**Finding the biaxial strain in the (0001) plane that gives ZnCdO2 (P3m1) a chosen minimum direct gap**

At which biaxial strain in the (0001) plane does the minimum direct gap of ZnCdO2 (P3m1) come to 1.496 eV, within 0.003 eV? We answer this with HSE06 calculations in VASP 6.6.1. All structures had been relaxed with PBEsol before this step. The search is limited to the settings -2, -1, 0, +1 and +2 %.

First run: at 0 %, the value is 1.471 eV. This is too low. One run does not show which way to go. A second run at +1 % gives 1.490 eV. This moved toward the target but did not reach it. The next setting is +2 %, beyond the last. It yields 1.504 eV. The settings +1 % and +2 % are neighbours. The target 1.496 eV lies between their results. Neither result is within the tolerance. The closest is +1 %, with 1.490 eV. A straight line between the two results reaches the target at about +1.4 %.

All runs from the steps above are collected below in the order in which they were made.

| strain (%) | minimum direct gap (eV) |
|---|---|
| 0 | 1.471 |
| 1 | 1.490 |
| 2 | 1.504 |